Tuning the mean nearest-neighbour distance of CaTi2PbO6 (P4/mmm) by adjusting the pressure

The question here is at which pressure the mean nearest-neighbour distance of CaTi2PbO6 (P4/mmm) reaches 2.1055 Å, within 0.0010 Å. We answer it with PBEsol+U calculations in SIESTA 5.4.2. The available settings for this search are 0, 2, 4 and 8 GPa, so the answer has to be taken from these alone.

The first run, at 0 GPa, gives 2.1137 Å. With the value too high, the choice of the next setting follows from the fact that pressure usually brings the atoms closer together. Accordingly, 4 GPa is tried next, and it yields 2.0988 Å.

From a straight line through the latest two values, the target falls at roughly 2.2 GPa. Running the nearest setting, 2 GPa, gives 2.1061 Å. This lies within the tolerance, which completes the search.

The runs are gathered below in the order they were performed.

| pressure (GPa) | mean nearest-neighbour distance (Å) |
|---|---|
| 0 | 2.1137 |
| 4 | 2.0988 |
| 2 | 2.1061 |